### Finding the pressure that gives Sr2ZrSnO6 (P4/mmm) the wanted minimum direct gap

We looked for the pressure at which the minimum direct gap of Sr2ZrSnO6 (P4/mmm) comes to 4.136 eV, give or take 0.040 eV. All runs were done with PBE in SIESTA. These calculations start from structures that were relaxed with PBEsol beforehand. We only have calculations at 0, 3, 6, 9 and 12 GPa, so those are the settings to choose from.

A first calculation at 0 GPa comes out at 3.758 eV. At the end of the range, the first run gave a value that is too low. That leaves settings on one side only. Next is 6 GPa, which gives 4.153 eV. That result is within the tolerance, which ends the search.